The question is at which pressure the band gap of HfSnSO2 (P4/mmm) reaches 0.88 eV, within 0.01 eV. This can be answered with calculations using r2SCAN in VASP. Of all the settings one might want, only 0, 2, 4 and 6 GPa can actually be computed.

Starting at 0 GPa, the calculation gives 0.92 eV.

At an end of the range, the first value was too high. There is nothing further out to try, so the search steps inward to 4 GPa, where the value is 0.83 eV.

Drawing a straight line through the last two points puts the target near 1.8 GPa. I used 2 GPa, the closest available setting, and got 0.88 eV.

This result is close enough to 0.88 eV, and the search ends after three runs.

Here are all the runs described above, in the order they were made:

| pressure (GPa) | band gap (eV) |
|---|---|
| 0 | 0.92 |
| 4 | 0.83 |
| 2 | 0.88 |